Among 12 crystals that contain phosphorus, find one with an effective electron mass of 0.107 mₑ (tolerance 0.020 mₑ). Calculations: PBE in CP2K, one candidate per run. Relaxation was done separately, with PBEsol. Previous calculations provide the band gap for each candidate, listed below.

```
candidate,structure,band gap (eV)
GePN3,Amm2,0.760
In6AsP5,Cm,0.503
AlGaSbP,Pm,0.384
BPSe4,I-4,0.954
Al2Ga3P5,R3m,1.573
AlB5As2P4,Cm,0.758
Al3InP4,P-43m,1.803
Ca3AsPO8,R3m,4.295
Ga3InTl2P6,P-4m2,0.384
Al5In3Sb2As2P4,Cm,0.583
AlGaInP3,Imm2,1.494
AlGa4In2P7,Imm2,1.354
```

The choice uses a trend from earlier results for crystals that contain phosphorus: where the band gap is larger, the effective electron mass is mostly larger too.

1. In6AsP5 goes first and gives an effective electron mass of 0.040 mₑ.
2. As the value fell short of the target, GePN3, whose band gap is larger at 0.760 eV, was calculated next and gave 0.444 mₑ.
3. Joining the last two results by a straight line, the target falls at a band gap of about 0.546 eV. Next is Al5In3Sb2As2P4, at 0.583 eV: 0.118 mₑ.

That is the one, so no further candidates need to be checked.